Search over pressure for a target density in GeSe2 (I-42d)

This search looks for the pressure that brings the density of GeSe2 (I-42d) to 5.5 g/cm³ within 0.1 g/cm³. All runs use r2SCAN in the unnamed code. Runs are possible at 0, 2, 4, 6 and 8 GPa only, so the answer has to be one of these settings.

With the setting at 4 GPa, the first result is 5.3 g/cm³. So far the result is too low, and because pressure raises the density, the search moves to 8 GPa. There the calculation gives 5.7 g/cm³. Drawing a straight line through the last two results puts the target at about 6.0 GPa. Of the available settings, 6 GPa is nearest, and it gives 5.5 g/cm³. That result lies close enough to 5.5 g/cm³, so no further run is needed.